Search over 11 crystals that contain bismuth for a shear modulus of 26.56 GPa, to within 2.00 GPa. Calculations: MACE-MPA-0 in MACE, one crystal at a time.

The candidates and their formation energies, known from earlier runs:

```
candidate  structure  formation energy (eV/atom)
RbLiBi2O6         R3                       -1.21
NiPdBi2        P-3m1                       -0.18
Sr2SnBiP2       P4mm                       -0.71
NaSn2BiO6       C2/m                       -1.57
Ga2InBiO6      P-3m1                       -1.73
AlGaBi2O6         R3                       -1.94
MnPtBi      P4_2/mmc                       -0.06
Zn2AgBiO4     Pmc2_1                       -0.96
BaLiBi         P-6m2                       -0.79
PtBi2         I4/mmm                       -0.14
ZnPbBi2O6         R3                       -1.28
```

Guide for the search: among crystals that contain bismuth, the formation energy and the shear modulus have mostly moved in opposite directions in earlier results, a higher formation energy going with a lower shear modulus.

The first crystal calculated is NiPdBi2, giving 30.21 GPa. Since the last result is too high, tried MnPtBi (a higher formation energy, -0.06 eV/atom) and got 24.73 GPa. Match found: this is the crystal that was looked for. Search closed.